## A crystal with a target maximum zone-centre phonon frequency without LO shift among crystals that contain rubidium

The target is a maximum zone-centre phonon frequency without LO shift of 127.84 cm⁻¹, within 30.00 cm⁻¹, among 13 crystals that contain rubidium. Each candidate's maximum zone-centre phonon frequency without LO shift is calculated in turn with PET-OMAD-S in UPET. Previous calculations provide the mean nearest-neighbour distance for all candidates, as follows:

```
candidate            mean nearest-neighbour distance (Å)
Rb3I2Br (P4/mmm)                                  3.6725
RbInS2 (I-42d)                                    2.6654
Rb3Sb2Cl9 (P321)                                  2.7578
RbI (rock salt)                                   3.6474
Rb2NbSbO6 (Fm-3m)                                 2.1740
RbLuSe2 (R-3m)                                    2.9612
RbW2O6 (Fm-3m)                                    2.0317
Rb2SnCl6 (Fm-3m)                                  2.6958
RbSr2AsI2 (P-6m2)                                 3.3107
RbKH2 (P4/mmm)                                    2.8904
RbBiS2 (R-3m)                                     2.9492
RbBi2 (cubic Laves)                               3.5578
RbTiCuN2 (P-4m2)                                  2.1865
```

For crystals that contain rubidium, earlier results show a lower maximum zone-centre phonon frequency without LO shift mostly in those with a larger mean nearest-neighbour distance. The search follows this.

1. First candidate: RbI, giving 69.04 cm⁻¹.
2. Too low. I moved to a smaller mean nearest-neighbour distance with RbSr2AsI2 (3.3107 Å), which gives 180.50 cm⁻¹.
3. A linear estimate through the last two results puts the mean nearest-neighbour distance at about 3.4698 Å. The nearest remaining crystal, RbBi2 at 3.5578 Å, gives 88.57 cm⁻¹.

The search is finished without a match. Going by the results so far and the rule that guided the search, the mean nearest-neighbour distance of the wanted crystal should lie between 3.3107 Å and 3.5578 Å, and none of the untried candidates lies in that range. The closest result was that of RbBi2, at 88.57 cm⁻¹. This took three runs in total.